Target: a maximum zone-centre vibration frequency of 215 cm⁻¹ (within 6 cm⁻¹) for CoNi2Si6 (Immm). The share of Si replaced by Ge is varied and each setting is calculated with MACE-MPA-0 in MACE. Calculations are available only at 33.3, 50, 83.3 and 100 %.

The search begins at 83.3 % with a result of 280 cm⁻¹.

The value lies above the target, and a probe at 100 % follows to find the direction. It returns 219 cm⁻¹. This meets the target: at 100 % the result is 219 cm⁻¹, after two runs.